## Selecting one of the crystals that contain chlorine by its maximum zone-centre phonon frequency without LO shift

Which of 13 crystals that contain chlorine reaches a maximum zone-centre phonon frequency without LO shift of 252 cm⁻¹, within 9 cm⁻¹? To answer this, I computed the maximum zone-centre phonon frequency without LO shift of one candidate at a time with LDA in CP2K 2026.2. The bulk modulus of every candidate is known from earlier calculations and is given in the following table.

```
candidate   structure  bulk modulus (GPa)
Cs2CdSnCl6     P4/mmm                  34
Bi2PICl2       Pmn2_1                  24
ZrPCl            P3m1                  36
TiAsCl           P3m1                  39
In2BrClO2        Pmm2                  39
InCl             Cmcm                  28
In3Br2Cl        P-6m2                  20
Ca3SbCl3        Pm-3m                  39
CuAsPCl          P3m1                  52
Ca2AsCl          P3m1                  40
Cd2AsCl          P3m1                  37
Ca2BiCl          P3m1                  32
Ca2PCl           P3m1                  43
```

Within crystals that contain chlorine, earlier calculations show that the maximum zone-centre phonon frequency without LO shift mostly rises together with the bulk modulus, such that a higher bulk modulus means a higher maximum zone-centre phonon frequency without LO shift. The search followed this trend. My first calculation was for InCl, giving 142 cm⁻¹. The value falls short of the target. I therefore chose a candidate with a higher bulk modulus, namely ZrPCl (36 GPa), and obtained 366 cm⁻¹. A linear estimate from the last two results places the target near a bulk modulus of 32 GPa. The nearest remaining candidate is Ca2BiCl, with 32 GPa, which gave 248 cm⁻¹. This matches the target of 252 cm⁻¹ within the tolerance, so the search ended here after three runs.